### Finding a chosen formation energy among crystals that contain caesium

The target is a formation energy of −1.87 eV/atom, within 0.06 eV/atom. There are 10 crystals that contain caesium to choose from. Candidates are calculated one by one, using PBE in VASP 6.6.1. The volume per atom of every candidate is known from earlier calculations. Here they are.

<table>
<tr><th>candidate</th><th>volume per atom (Å³)</th></tr>
<tr><td>CsLiMoO4 (I-4)</td><td>21.30</td></tr>
<tr><td>Cs4RbBr2Cl3 (P4/mmm)</td><td>38.26</td></tr>
<tr><td>CsLaHf2O6 (P4/mmm)</td><td>14.47</td></tr>
<tr><td>CsZr2P2 (I4/mmm)</td><td>31.21</td></tr>
<tr><td>Cs3GaP2 (C2/c)</td><td>47.07</td></tr>
<tr><td>CsPbI2Cl (P4/mmm)</td><td>47.32</td></tr>
<tr><td>Cs3ClO (P6_3/mmc)</td><td>38.82</td></tr>
<tr><td>CsLuTeSe (Pmm2)</td><td>47.20</td></tr>
<tr><td>Cs2InBiBr4Cl2 (I4/mmm)</td><td>41.14</td></tr>
<tr><td>Cs2SrZnBr6 (I4/m)</td><td>36.51</td></tr>
</table>

Among crystals that contain caesium, a larger volume per atom mostly goes with a higher formation energy. Earlier results show this. We use it to pick the next candidate.

1. The search begins with CsPbI2Cl. The formation energy is −1.27 eV/atom.
2. That is too high. So the next crystal should have a smaller volume per atom. The choice is Cs4RbBr2Cl3, with a volume per atom of 38.26 Å³. It gives −1.89 eV/atom.

This crystal meets the target of −1.87 eV/atom. The search is complete.